The task is to locate the pressure at which LaScO3 (P3m1) reaches a band gap of 3.702 eV, with a tolerance of 0.007 eV. Calculations were done with revPBE in PySCF. Prior to the calculations, each structure was relaxed with r2SCAN. Only the following settings can be checked: 0, 2, 4 and 8 GPa.

Starting at 0 GPa yields 3.569 eV. The first run used the setting at one end of the range, and its value came out too low. Only settings on one side remain, so 4 GPa is next. It gives 3.648 eV. Drawing a straight line through the last two results puts the target near 6.7 GPa. At 8 GPa, the nearest setting available, the result is 3.706 eV. This lies within tolerance of the target of 3.702 eV, and the search ends after three runs.